The pressure at which the minimum direct gap of K2Sn2Se5 (C2/c) reaches 1.32 eV, within 0.01 eV, is sought by calculations with r2SCAN in GPAW 26.7.0. The available settings are limited to 0, 1.5, 3 and 4.5 GPa.

The initial calculation is performed at 1.5 GPa and yields 1.42 eV.

The value exceeds the target. Since the direction is not known from a single run, a second run is made at 0 GPa, giving 1.51 eV.

A straight line through the last two runs reaches the target at about 3.2 GPa. The nearest available setting, 3 GPa, gives 1.32 eV.

The tolerance is met, and the search is concluded after three runs.